# Candidates among crystals that contain indium with a prescribed formation energy

Which of 10 crystals that contain indium has a formation energy of -0.1755 eV/atom, within 0.0200 eV/atom? The formation energy is calculated for one candidate at a time, with revTPSS in VASP 6.6.1. The mean nearest-neighbour distance of each candidate, known from earlier calculations, is listed in the following table.

| candidate | structure | mean nearest-neighbour distance (Å) |
|---|---|---|
| In4SbAs2P | Pmm2 | 2.63 |
| AlGaInP3 | P3m1 | 2.39 |
| In2CdS4 | spinel | 2.58 |
| Al3InSbAsP2 | Pm | 2.44 |
| InAg7 | Fm-3m | 2.90 |
| In2Au | antifluorite | 2.83 |
| In2SbP | P3m1 | 2.64 |
| Ga4InAs5 | I-4 | 2.48 |
| Ga6In2SbAsP6 | P1 | 2.40 |
| GaInO3 | cubic perovskite | 2.06 |

A trend known from earlier results for crystals that contain indium was used: a larger mean nearest-neighbour distance mostly goes with a higher formation energy.

1. The calculation for the first candidate, Al3InSbAsP2, yields -0.2896 eV/atom.
2. The last value lies below the target. Moving to a larger mean nearest-neighbour distance, Ga4InAs5 (2.48 Å) is calculated, and -0.2781 eV/atom is obtained.
3. Since the value is too low, a candidate with a larger mean nearest-neighbour distance is chosen. In2CdS4 (2.58 Å) gives -0.6155 eV/atom.
4. For In2CdS4, the value moves away from the target, which shows that the mean nearest-neighbour distance is not the only factor. The search is continued nonetheless. A crystal with a larger mean nearest-neighbour distance is required, as the last value is too low. InAg7, whose mean nearest-neighbour distance is 2.90 Å, yields -0.0434 eV/atom.
5. A straight line through the last two results puts the target at a mean nearest-neighbour distance of about 2.83 Å. Of the remaining candidates, In2Au comes closest (2.83 Å), and it gives -0.1795 eV/atom.

The target of -0.1755 eV/atom is matched within the tolerance by this crystal, and the search was closed after five runs.